The aim was to find, among 16 crystals that contain gallium, a crystal with a formation energy of -0.4078 eV/atom within 0.0600 eV/atom. Calculations used PBEsol in VASP, one candidate after another. Earlier calculations provide the volume per atom for all candidates. The table lists them.

\begin{tabular}{lr}
\hline
candidate & volume per atom (Å³) \\
\hline
LiGaAuPt (F-43m) & 14.9 \\
GaInCdS4 (P222) & 23.7 \\
Ga4B2SbAsP4 (C222) & 18.5 \\
Al2Ga3Sb3N2 (Imm2) & 20.1 \\
Al2GaIn5Sb2P6 (Pm) & 25.4 \\
Al2Ga3InP6 (R3) & 21.0 \\
Ga5InSb2AsP3 (Pm) & 24.0 \\
GaCuS2 (P4/mmm) & 15.3 \\
Sc2Al2GaSb5 (Cc) & 31.2 \\
GaAuHg2Te4 (I-4) & 32.0 \\
LiGaTe2 (R3m) & 29.0 \\
GaSbO4 (C2/m) & 12.6 \\
Zn2GaAgTe4 (I-42m) & 28.9 \\
AlGaCu2O4 (P-31m) & 10.4 \\
Ga3In3As5P (Cm) & 25.0 \\
AlGa5PN5 (P3m1) & 12.4 \\
\hline
\end{tabular}

Among crystals that contain gallium, a larger volume per atom mostly goes with a higher formation energy, according to earlier results. This trend guided the search.

We began with Al2Ga3Sb3N2, which gives -0.1077 eV/atom. The result exceeds the target. GaCuS2, with its smaller volume per atom of 15.3 Å³, gives -0.3639 eV/atom. This is the crystal that was sought.